### The biaxial strain in the (001) plane required for a chosen in-plane stress in La2C3 (I-43d)

In this exercise, the biaxial strain in the (001) plane is varied until the in-plane stress of La2C3 (I-43d) equals 2.871 GPa within 0.300 GPa. The values are calculated with PBE using the unnamed plane-wave code. Calculations are available only at the following settings: -1.6, -0.8, +0.8 and +1.6 %.

The first run, at +0.8 %, gives 1.426 GPa.

We know from physics that more stretching needs more tensile stress. With the present value too low, the appropriate next setting is +1.6 %, and the calculation there gives 2.756 GPa.

This lies within the tolerance of the target, and the search ends here after two runs.